Search among crystals of space group P-1 for a target density

This page records a search among 12 crystals of space group P-1 for a density of 3.216 g/cm³, within 0.060 g/cm³. Each candidate is calculated in turn with rVV10 in VASP 6.6.1. Already available for all candidates is the mean atomic mass, as listed below.

```
candidate        mean atomic mass (u)
As2H2C9S2Cl2                     23.2
H6C14SN2OF2                      11.1
H5C9Cl                            9.9
SiH22C16Br6N2F2                  16.1
H5C9SClO                         11.6
NiCuH4O4                         19.0
PH2C8OF3                         13.5
VCuH4O4                          18.3
PTeH2C8F3                        20.9
PH2SeC8F3                        17.7
PH2C8SF3                         14.5
V2O5                             26.0
```

Previous calculations on crystals of space group P-1 mostly show a higher density for those with a higher mean atomic mass. The search was guided accordingly.

First, NiCuH4O4 is tried, giving 3.920 g/cm³. Too high a value is found, so the search moves to a lower mean atomic mass. For PH2C8SF3, with 14.5 u, 1.993 g/cm³ is obtained. Fitting a straight line to the last two results gives a mean atomic mass of about 17.4 u. So PH2SeC8F3 is next, at 17.7 u. Its result is 2.343 g/cm³. With the result below the target, VCuH4O4 is calculated next, as its mean atomic mass of 18.3 u is higher. This yields 3.209 g/cm³. With this, the sought crystal is found, and no further candidates were calculated.